Among 11 crystals of space group P3m1 that contain rhodium, we search for one with a density of states near the Fermi level of 0.643 states/eV per atom, within 0.030 states/eV per atom, calculating each candidate in turn with PBE in Quantum ESPRESSO 7.5. The atomic positions and cell shapes are relaxed beforehand with PBEsol. The mean atomic mass of every candidate is already known, as the table below lists.

```
candidate,mean atomic mass (u)
Al3NiPtRh,72.9
RhIr2Mo,145.8
CoRh,80.9
AlRh,64.9
Al3CoRh4,68.9
CuRh,83.2
Al3NiRhIr,72.5
Al3CoNiRh,50.2
Co2RhMo,79.2
Co2RhRu,80.5
Ni2RhMo,79.1
```

Earlier data on crystals of space group P3m1 that contain rhodium suggest that the mean atomic mass and the density of states near the Fermi level rise together: a higher mean atomic mass mostly comes with a higher density of states near the Fermi level. The choice of candidates follows this. Ni2RhMo goes first, with a density of states near the Fermi level of 1.326 states/eV per atom. That is too high, so we pick a crystal with a lower mean atomic mass: Al3CoNiRh, with 50.2 u. It gives 0.636 states/eV per atom. This is the crystal the search is after, found after two runs.